Calculations with PBEsol in VASP 6.6.1 were used to find the pressure at which ScAlO3 (R32) attains a mean nearest-neighbour distance of 1.950 Å, within 0.001 Å. Results can be obtained at 0, 2, 4 and 8 GPa, and at no other settings.

The search was begun at 0 GPa, where 1.956 Å was obtained.
Because pressure usually brings the atoms closer together, a value that is too high indicates on which side the next setting should lie. Accordingly, 2 GPa was tried, with a result of 1.949 Å.
As this falls within the tolerance, no further settings were examined.
By interpolation between the runs, a value of exactly 1.950 Å would be reached at about 1.71 GPa.